# Searching crystals that contain lutetium for a target mean nearest-neighbour distance

Which of 13 crystals that contain lutetium has a mean nearest-neighbour distance of 2.74 Å, within 0.03 Å? The mean nearest-neighbour distance is calculated with PBE in VASP, one candidate at a time.

For every candidate the mean atomic mass is known in advance. It is given in the table below.

```
candidate	mean atomic mass (u)
LuScAlN3 (I4mm)	48
La2LuAlO6 (Cm)	58
LuNiBi (half-Heusler)	148
Lu2ZrS2N2 (P-6m2)	76
La2LuAlO6 (P3m1)	58
LaLu2BiO6 (Pm)	79
LiLu2ZnIn2 (P-6m2)	109
K2LuAgCl6 (Fm-3m)	57
LuYIn2O6 (I-42m)	59
LuHS (P4/nmm)	69
Lu2GaInSe6 (P-3m1)	101
LaLuS3 (P3m1)	82
LuNbSiGeO8 (I-4m2)	41
```

Among crystals that contain lutetium, a higher mean atomic mass has mostly gone with a larger mean nearest-neighbour distance in earlier results. The search uses this to pick candidates.

The first candidate is LuNiBi, with a mean nearest-neighbour distance of 2.78 Å. The result is too high. We move to a crystal with a lower mean atomic mass, LiLu2ZnIn2 (109 u), which gives 2.89 Å. LiLu2ZnIn2 does not follow the rule of thumb: its result is further from the target. Other factors besides mean atomic mass play a part, so we go on. Since the value lies above the target, we take Lu2GaInSe6, whose mean atomic mass is lower at 101 u. Its result is 2.75 Å. Since this lies within the tolerance, the search ends with this crystal.